I was looking for one among 9 crystals that contain silicon with a minimum direct gap of 4.0 eV, to within 0.1 eV. Each candidate was calculated in turn in VASP using LAK. Before these runs, the structures had already been relaxed with rev-vdW-DF2.

The table below gives the known mean atomic mass of each candidate.

```
candidate	structure	mean atomic mass (u)
SiPbSbP	R3m	97
Si3H	P-3m1	21
SiC	P-6m2	20
PtSi4SnC4	R3m	47
WSiGe2O8	P3	40
SiC	P6_3mc	20
SiPbP2	P3m1	74
SiC	zinc blende	20
SiPbSbAs	R3m	108
```

Earlier results for crystals that contain silicon showed that those with a higher mean atomic mass mostly had a smaller minimum direct gap, so I used that to guide the choice.

The first candidate was SiPbP2, and its minimum direct gap came out as 1.4 eV. The result fell short, so the next pick was SiC (P6_3mc), which has a lower mean atomic mass (20 u). That gave 4.0 eV. The result was within the tolerance, so the search among the crystals ended here after two runs.